Target linear thermal expansion coefficient at 300 K: a search over crystals with the Heusler structure that contain ruthenium

Target: a linear thermal expansion coefficient at 300 K of 8.72 ×10⁻⁶/K, within 0.20 ×10⁻⁶/K. Candidates: 9 crystals with the Heusler structure that contain ruthenium. Each is calculated with PBEsol in Quantum ESPRESSO 7.5, one at a time.

The following table gives the shear modulus of every candidate. The values come from earlier calculations.

| candidate | shear modulus (GPa) |
|---|---|
| AlGaRu2 | 111.17 |
| AlRu2Mo | 95.14 |
| Ga2IrRu | 106.68 |
| AlRu2W | 56.85 |
| LiIn2Ru | 46.46 |
| LiGa2Ru | 47.76 |
| NbAlRu2 | 126.09 |
| TaGaRu2 | 129.54 |
| LiAl2Ru | 64.63 |

For crystals with the Heusler structure that contain ruthenium, a higher shear modulus mostly goes with a smaller linear thermal expansion coefficient at 300 K. The choice of candidate follows this.

The search begins with LiIn2Ru. The calculated linear thermal expansion coefficient at 300 K is 13.35 ×10⁻⁶/K. Too high. Next is Ga2IrRu, whose shear modulus is higher at 106.68 GPa. The result is 9.35 ×10⁻⁶/K. Linear estimate: a shear modulus of about 116.16 GPa. Nearest candidate left: AlGaRu2, with 111.17 GPa. Result: 8.80 ×10⁻⁶/K. This crystal is the one that was looked for.